Task: find which of 11 crystals with the half-Heusler structure has a minimum direct gap of 4.63 eV, within 0.10 eV. The minimum direct gap is calculated for one candidate at a time, with GLLB-SC in GPAW. Before these calculations, the structures were relaxed with r2SCAN.

For every candidate, the mean atomic mass is known in advance. It is given below.

| candidate | mean atomic mass (u) |
|---|---|
| ZrCoSb | 90.64 |
| ZrCoBi | 119.71 |
| BaSrSn | 114.55 |
| LiZnAs | 49.08 |
| LiMgN | 15.08 |
| TiRuTe | 92.18 |
| TiCoSb | 76.19 |
| LiMgAs | 35.39 |
| LiMgP | 20.74 |
| BaSrSi | 84.35 |
| BaSrGe | 99.19 |

Earlier results for crystals with the half-Heusler structure show that a higher mean atomic mass mostly goes with a smaller minimum direct gap. This guides the choice. ZrCoSb is calculated first and gives 2.35 eV. Too low. Next is a crystal with a lower mean atomic mass: LiMgP, at 20.74 u. It gives 4.16 eV. Too low, so we look for a lower mean atomic mass. LiMgN has 15.08 u. It gives 4.66 eV. The target was 4.63 eV. This crystal meets it, so the search stops.